The goal is the strain along [1-100] under uniaxial stress at which MgSe (wurtzite) has a mean nearest-neighbour distance of 2.5571 Å, to within 0.0006 Å. Each run uses PBEsol in VASP. The available settings are -2.25, -1.5, -0.75 and 0 %. No others can be computed.

We start at 0 % and get 2.5688 Å.
The result is too high, and stretching a crystal usually moves its atoms apart. So -0.75 % is the next setting. It yields 2.5649 Å.
A straight line through the last two runs reaches the target near -2.25 %. The nearest available setting is -2.25 %, which gives 2.5575 Å.
This meets the target, 2.5571 Å, within the tolerance. The search took three runs.